### The mean nearest-neighbour distance of Nb2PtIrMo4 (Pm) as a function of strain along [010] under uniaxial stress

We seek the strain along [010] under uniaxial stress that brings the mean nearest-neighbour distance of Nb2PtIrMo4 (Pm) to 2.530 Å. The tolerance is 0.001 Å. Calculations use LDA in VASP 6.6.1. Calculations are available only at -1.6, -0.8, 0, +0.8 and +1.6 %.

Run one uses +1.6 % and gives 2.544 Å.

So far the value is too high. The next setting is +0.8 %, chosen because stretching a crystal usually moves its atoms apart. It gives 2.543 Å.

The value moved the right way but not far enough. Going on to 0 % gives 2.542 Å.

This moves toward the target but falls short. At -0.8 %, further on, the result is 2.536 Å.

A straight line through the last two points meets the target near -1.60 %. We take -1.6 %, the nearest setting, which gives 2.530 Å.

It matches the target of 2.530 Å within the tolerance. No further runs are needed.

A full list of the runs, in order, is given below.

\begin{tabular}{lr}
\hline
strain (\%) & mean nearest-neighbour distance (Å) \\
\hline
1.6 & 2.544 \\
0.8 & 2.543 \\
0 & 2.542 \\
-0.8 & 2.536 \\
-1.6 & 2.530 \\
\hline
\end{tabular}